The task is to find which of 15 films that contain bromine has a band gap of 2.518 eV, within 0.100 eV. The band gap is calculated for one candidate at a time with PBEsol in GPAW. For each candidate, the mean nearest-neighbour distance is already known from earlier calculations:

```
candidate         crystal structure                               film  mean nearest-neighbour distance (Å)
Cs5Br4Cl(100)                  I4/m                             16.9 Å                                3.473
CaCdAsBr(11-20)               P-6m2                              7.2 Å                                2.693
Cs3I2Br(110)                 P4/mmm                              9.4 Å                                3.739
CsAuBr3(100)                 I4/mmm                             11.5 Å                                2.726
PbBr2(100)                   rutile                             10.6 Å                                2.917
NaAgBrCl(11-20)                 R3m                              4.1 Å                                2.619
Rb2CuBr2Cl2(001)               Cmce                              3.6 Å                                2.560
Na2Ag5Br7(110)                    –            14 Å, Na at the surface                                2.813
Rb2Ag5Br7(110)                    –            14 Å, Rb at the surface                                2.842
CsBr(110)                 CsCl type                             12.0 Å                                3.632
Sr2BrCl3(010)                     –            13 Å, Br at the surface                                2.868
LiAg2Br3(010)                  Cmmm                              8.4 Å                                2.755
Si4Br(111)                        –  13 Å, H-capped, Br at the surface                                2.304
Hg2PBr(11-20)                   R3m                              8.6 Å                                2.475
Tl3IBr2(11-20)                P-6m2                              4.5 Å                                3.083
```

The choice of candidate follows a trend from earlier results for films that contain bromine: where the mean nearest-neighbour distance is larger, the band gap is mostly larger as well.

The first candidate is CaCdAsBr(11-20), with a band gap of 1.630 eV. Too low. The next candidate, PbBr2(100), has a larger mean nearest-neighbour distance of 2.917 Å and gives 2.427 eV. This crystal is the one that was looked for, and the search ends after two runs.